Sought is the one among 12 crystals that contain gallium whose formation energy equals -0.8923 eV/atom within 0.1000 eV/atom. Each candidate is calculated in turn with PW91 using VASP 6.6.1. Known values of volume per atom, from earlier calculations, are collected in the table below for all candidates.

\begin{tabular}{lrr}
\hline
candidate & structure & volume per atom (Å³) \\
\hline
GaInAsP & R3m & 25.112 \\
GaAuSe2 & P3m1 & 26.764 \\
AlGa2InO6 & R3 & 10.406 \\
AlGa3SbP3 & Pmm2 & 22.849 \\
Al2GaInO6 & R3 & 9.986 \\
SrLi3GaTe4 & P-43m & 32.087 \\
AlGa3SbAs2P & Pm & 24.353 \\
Sc2AlGaO6 & P-6m2 & 10.977 \\
Ga2InAsN2 & P3m1 & 16.905 \\
Cs2Ga2SO3 & R-3m & 22.877 \\
Sc2GaInO6 & R3 & 11.794 \\
NbGa3 & I4/mmm & 16.122 \\
\hline
\end{tabular}

Guiding the choice is a trend seen in earlier results for crystals that contain gallium: a larger volume per atom mostly goes with a higher formation energy.

The first candidate is Ga2InAsN2, with a formation energy of -0.0269 eV/atom.

Since the result is too high, the next candidate has a smaller volume per atom. Sc2AlGaO6, with 10.977 Å³, gives -3.0686 eV/atom.

Linear estimate from the last two results: a volume per atom of about 15.218 Å³. Nearest among those left is NbGa3 with 16.122 Å³. Its result is -0.2895 eV/atom.

For Sc2GaInO6, chosen for its smaller volume per atom of 11.794 Å³ after a result that was too high, the calculation gives -2.6532 eV/atom.

For a target of -0.8923 eV/atom, the expected volume per atom range is 11.794 Å³ to 16.122 Å³, given the results so far and the rule that steered the search. Among the candidates not yet tried, none lies in it. The closest computed value is -0.2895 eV/atom, belonging to NbGa3.